**The biaxial strain in the (100) plane that gives TiSi (Pnma) a chosen volume per atom**

Here, PET-OMAD-S calculations in UPET locate the biaxial strain in the (100) plane that gives TiSi (Pnma) a volume per atom of 14.9 Å³ to within 0.1 Å³. Runs are possible at -2.4, -1.2, 0, +1.2 and +2.4 % only.

At +1.2 %, the first calculation gives 14.7 Å³.

So far the result is too low, and stretching a crystal usually gives it more volume. The next run therefore uses +2.4 % and yields 14.9 Å³. The value falls within the tolerance of the target, which ends the search.